We seek the thickness of a film with (10-10) faces at which the ionisation energy of MgO (wurtzite) reaches 5.891 eV within 0.008 eV, using calculations with LDA in Quantum ESPRESSO 7.5. Prior to these calculations, the structures were relaxed with r2SCAN. Runs exist for 5.7, 8.6, 11.4 and 14.3 Å and for no other setting.

We start at 8.6 Å, which gives 5.772 eV. The result is below the target. To find the direction, a second run is made at 5.7 Å, which gives 5.894 eV. The result matches the target of 5.891 eV within tolerance, and no further runs are needed.